Screening crystals that contain titanium for a given volume per atom

The question is which of 13 crystals that contain titanium has a volume per atom of 12.310 Å³, within 0.100 Å³. The volume per atom was calculated for one candidate at a time, with SevenNet-l3i5+D3(BJ) in SevenNet.

For guidance, the table gives the known mean atomic mass of every candidate.

```
candidate,mean atomic mass (u)
BaCaTi2O6 (P4/mmm),37
MgTiO3 (C2/m),24
SrTi2PbO6 (Amm2),49
TiSi4C5 (R3m),22
Mg2TiGeO6 (R3),27
HfTiO4 (I4_1/amd),48
Hf3Ti3N4O6 (Cm),52
Hf2TiSiO8 (I-4m2),47
Sr2HfTiO6 (P4/mmm),50
TiGe3O8 (C2/m),33
Sr2TiSnO6 (I4/m),44
TiSnS4 (P3m1),49
MgTiO3 (cubic perovskite),24
```

Earlier results for crystals that contain titanium show that those with a higher mean atomic mass mostly also have a larger volume per atom, and this is used to guide the choice of candidates.

The calculation for BaCaTi2O6, the first candidate, gives 12.176 Å³.

Since the result is below the target, I chose a crystal with a higher mean atomic mass, namely Hf2TiSiO8 (47 u), which gave 11.470 Å³.

The rule of thumb failed for Hf2TiSiO8, whose result lies further from the target. Clearly the mean atomic mass is not the only influence. Since the result is below the target, I chose a crystal with a higher mean atomic mass, namely Sr2HfTiO6 (50 u), which gave 13.006 Å³.

Since the result is above the target, I chose a crystal with a lower mean atomic mass, namely HfTiO4 (48 u), which gave 12.114 Å³.

That is too low, so the next candidate should have a higher mean atomic mass: SrTi2PbO6, at 49 u. It gave 12.361 Å³.

With this result, the crystal sought has been found, after five runs.